This section asks which biaxial strain in its plane gives SnSe (single layer) a mean nearest-neighbour distance of 2.7070 Å, within 0.0009 Å, and answers it with PBE calculations in VASP. Calculations can be done at -0.75, 0, +0.75 and +1.5 % and at no other setting.

At 0 %, the first run gives 2.7200 Å. With the value too high and the direction unknown after one run, the next run is at -0.75 %. It yields 2.7264 Å. A linear estimate from the last two runs puts the target at about +1.52 %. The nearest available setting, +1.5 %, gives 2.7075 Å. This is within the tolerance, and the search ends.

All runs described in this section are collected in the following table in the order they were carried out.

| strain (%) | mean nearest-neighbour distance (Å) |
|---|---|
| 0 | 2.7200 |
| -0.75 | 2.7264 |
| 1.5 | 2.7075 |